Which of 11 films with (11-20) faces that contain lanthanum has a surface energy of 0.58 J/m², within 0.02 J/m²? We answer this by calculating the surface energy of one candidate after another with PBEsol in the unnamed code.

The mean nearest-neighbour distance of each candidate is known from earlier calculations and is listed below.

| candidate | crystal structure | film | mean nearest-neighbour distance (Å) |
|---|---|---|---|
| LaAlO3(11-20) | R-3c | 10.7 Å | 1.97 |
| LaY3O6(11-20) | P3m1 | 5.6 Å | 2.18 |
| LaLuY2O6(11-20) | P3m1 | 7.4 Å | 2.18 |
| LaCoO3(11-20) | R-3c | 10.8 Å | 1.97 |
| La2Al2I(11-20) | P6_3/mmc | 6.5 Å | 2.95 |
| La3YO6(11-20) | P3m1 | 5.8 Å | 2.22 |
| LaLu(11-20) | WC type | 7.1 Å | 3.39 |
| LaAlSi2(11-20) | P-3m1 | 10.4 Å | 2.60 |
| SrLa(11-20) | WC type | 5.8 Å | 3.43 |
| La2MgMnO6(11-20) | R-3 | 8.2 Å | 1.97 |
| LaTiAl4(11-20) | P6/mmm | 8.9 Å | 2.73 |

Earlier results for films with (11-20) faces that contain lanthanum link a larger mean nearest-neighbour distance to a lower surface energy in most cases, and the candidates are chosen accordingly.

LaY3O6(11-20) is calculated first and gives a surface energy of 1.38 J/m². The value is too high. We therefore turn to LaLu(11-20), whose mean nearest-neighbour distance is larger at 3.39 Å, and obtain 0.95 J/m². Being above the target, the result calls for a larger mean nearest-neighbour distance. The next candidate, SrLa(11-20) at 3.43 Å, gives 0.58 J/m². With a result matching 0.58 J/m², this crystal is the one sought, identified after three runs.